## A wanted mean nearest-neighbour distance sought among crystals of space group P3m1

A mean nearest-neighbour distance of 2.4791 Å, to within 0.0200 Å, is the aim of a search among 12 crystals of space group P3m1. Candidates are calculated one at a time with vdW-DF-C09 in SIESTA. The mean atomic mass of each candidate is already known and is listed below.

| candidate | mean atomic mass (u) |
|---|---|
| In2SbP | 96 |
| TaWTe3S | 130 |
| MoSnTe4 | 121 |
| MgGeN2 | 31 |
| Al2GaP2N | 33 |
| Pt2TeSe3 | 126 |
| CoCuAuSn | 110 |
| Ge2SnPb2C | 115 |
| Ge2SeS3 | 53 |
| GaIn7WSe7 | 101 |
| Ag9Pd5 | 107 |
| Al3NiRhIr | 72 |

For crystals of space group P3m1, a higher mean atomic mass has mostly been found together with a larger mean nearest-neighbour distance. The next candidate is chosen on this basis.

1. The first candidate is Ag9Pd5, for which a mean nearest-neighbour distance of 2.7912 Å is obtained.
2. The value lies above the target. The next candidate, Ge2SeS3, has a lower mean atomic mass (53 u) and yields 2.4773 Å.

With this result, the search is concluded. This crystal meets the target.